We look for the strain along [010] under uniaxial stress that brings the volume per atom of TaW2Mo (P2/m) to 15.94 Å³, allowing a deviation of 0.01 Å³. Each run uses PBEsol in GPAW 26.7.0. Calculations can only be carried out at the following settings: -2, -1, 0, +1 and +2 %.

The search begins with a run at 0 %, which gives 16.00 Å³. It is known that stretching a crystal usually gives it more volume. Since the value so far is too high, this points the search toward −2 %, and that setting gives 15.88 Å³. The linear estimate from the last two runs is about −1.0 %. The closest setting we can use is −1 %, and there the result is 15.94 Å³. This is within the tolerance of the target, so the search ends here.